This search covers 14 crystals that contain zirconium. The goal is an elastic constant C11 of 503.58 GPa, within 20.00 GPa. Each candidate is calculated in turn with PET-OMAD-S in UPET. For reference, the table gives the volume per atom of all candidates. The numbers are from earlier calculations.

<table>
<tr><th>candidate</th><th>structure</th><th>volume per atom (Å³)</th></tr>
<tr><td>Zr4C3N</td><td>Pm-3m</td><td>12.5</td></tr>
<tr><td>ZrNiRuSi2</td><td>I-4m2</td><td>14.3</td></tr>
<tr><td>ZrSnSe4</td><td>I-4</td><td>30.3</td></tr>
<tr><td>Zr2HfN3</td><td>I4/mmm</td><td>11.6</td></tr>
<tr><td>Zr2Ta2SiC3</td><td>R3m</td><td>13.3</td></tr>
<tr><td>ZrNbWC3</td><td>P3m1</td><td>11.2</td></tr>
<tr><td>ZrB2</td><td>P6/mmm</td><td>10.1</td></tr>
<tr><td>Zr3CN2</td><td>P-3m1</td><td>12.1</td></tr>
<tr><td>Zr3VC2N2</td><td>R3m</td><td>11.3</td></tr>
<tr><td>Zr2Nb2MoN5</td><td>R3m</td><td>10.8</td></tr>
<tr><td>Zr2Hf3N5</td><td>R-3m</td><td>11.5</td></tr>
<tr><td>ZrTi2Ta2Si5</td><td>R3m</td><td>16.7</td></tr>
<tr><td>ZrZnCu2S4</td><td>I-42m</td><td>19.3</td></tr>
<tr><td>Zr2TiNb3</td><td>P-6m2</td><td>18.7</td></tr>
</table>

Candidates are chosen with one trend in mind. In earlier results for crystals that contain zirconium, those with a larger volume per atom mostly show a lower elastic constant C11.

The first candidate is ZrSnSe4. Its elastic constant C11 comes out as 13.79 GPa. This lies below the target. Next is Zr2Ta2SiC3, whose volume per atom is smaller, at 13.3 Å³. Its result is 338.77 GPa. This is too low. So a crystal with a smaller volume per atom is next: ZrB2, with 10.1 Å³. It gives 512.48 GPa. The search is complete after three runs. This crystal meets the target.